Question: which strain along [0001] under uniaxial stress gives TaCrWC (P-3m1) a density of 13.44 g/cm³, within 0.02 g/cm³? It is answered by runs with optB88-vdW in CP2K 2026.2. Results can be obtained for -2.4, -1.2, 0, +1.2 and +2.4 %, and for no other settings.

Run one is made at −1.2 % and gives 13.62 g/cm³. Here the value is too high. It is known that stretching a crystal usually lowers its density, so +1.2 % is chosen next. The run gives 13.45 g/cm³. Since this lies within the tolerance of the target value, no further runs are needed.